# A search over the share of Mo replaced by W for a target density of Mo (bcc)

This search targets a density of 11.1 g/cm³ (within 0.5 g/cm³) for Mo (bcc) by varying the share of Mo replaced by W. All runs use r2SCAN in the unnamed code. Only the settings 0, 25, 50, 75 and 100 % could be computed, so the answer has to be chosen from among them.

At 0 %, the first calculation yields 10.2 g/cm³. My first result, obtained at one limit of the settings, was below the target. With only one direction left to explore, I ran 50 % next and obtained 14.7 g/cm³. With the target bracketed by 0 % and 50 %, I try 25 %, which lies between the two, and find 12.5 g/cm³. No setting met the target. The target of 11.1 g/cm³ lies between the results for 0 % and 25 %, which are neighbouring settings, but neither result is within the tolerance. The closest is 0 %, with 10.2 g/cm³. A linear interpolation between the two suggests the target would be reached at about 10 %.